### Which of the crystals of space group F-43m comes closest to the wanted band gap

This search runs through 10 crystals of space group F-43m to find a band gap of 1.731 eV, allowing 0.200 eV. Calculations with PBE in GPAW 26.7.0 are done for one crystal at a time. The structures used here are those obtained by relaxation with PBEsol.

The mean atomic mass of each candidate is already known and is listed below.

| candidate | mean atomic mass (u) |
|---|---|
| AlNiAg2 | 75.4 |
| Li2GaIr | 69.0 |
| CaTaVO6 | 40.9 |
| NbTeS | 84.2 |
| LaScFe4 | 67.9 |
| CsRbInAgCl6 | 65.4 |
| TaNbCo4 | 84.9 |
| BeWO4 | 42.8 |
| ZrSiO4 | 30.6 |
| Al2SbAs | 62.7 |

For crystals of space group F-43m, earlier results indicate that the band gap is mostly smaller where the mean atomic mass is higher. This serves as a guide.

Starting with BeWO4, the result is 4.529 eV.

The result exceeds the target. The next candidate should have a higher mean atomic mass, and Li2GaIr, at 69.0 u, is chosen. It yields 0.000 eV.

By a linear estimate from the last two results, the target corresponds to a mean atomic mass near 59.0 u. Al2SbAs, with 62.7 u, is the closest remaining candidate and gives 0.514 eV.

The search ends without a match. From the results so far and the rule guiding the search, the wanted crystal should have a mean atomic mass between 42.8 u and 62.7 u. None of the untried candidates falls in that interval. The closest result was that of Al2SbAs, at 0.514 eV.